Using r2SCAN in the unnamed code, I look for the pressure at which PbTe (rock salt) reaches a band gap of 1.05 eV, within 0.02 eV. The settings I can compute are limited to -2, -1, 0, 0.9, 2.1, 4.5, 9, 15, 22.5 and 30 GPa.

At 0 GPa, the result is 1.09 eV. That is too high, and one run does not show which way to go, so I try 9 GPa. It gives 0.69 eV. A straight line through the last two runs reaches the target at about 0.90 GPa. The nearest available setting is 0.9 GPa, which gives 1.05 eV. This meets the target within the tolerance, which ends the search after three runs.